Among 13 crystals of two elements, I looked for one with a density of 5.773 g/cm³, within 0.200 g/cm³, calculating one at a time with PBEsol+D3(BJ) in Quantum ESPRESSO. The table gives the mean atomic mass, known beforehand, for each candidate.

```
candidate          mean atomic mass (u)
BN (wurtzite)                     12.41
Sb2Te3 (R-3m)                    125.26
HgSe (rock salt)                 139.78
SrO (rock salt)                   51.81
CdF2 (fluorite)                   50.14
SiO2 (Ama2)                       20.03
N2O (Pnma)                        14.67
MgO (rock salt)                   20.15
CdO (rock salt)                   64.20
SiO2 (rutile)                     20.03
RbF (rock salt)                   52.23
AlP (zinc blende)                 28.98
Ag2Se (Pn-3m)                     98.24
```

To choose, I relied on what earlier results show for crystals of two elements: where the mean atomic mass is higher, the density is mostly higher too.

1. Starting with Sb2Te3, I got a density of 6.983 g/cm³.
2. To bring the value down, I chose Ag2Se, with a lower mean atomic mass of 98.24 u, and it gave 5.805 g/cm³.

That matches the target of 5.773 g/cm³, so the search among the crystals ended here after two runs.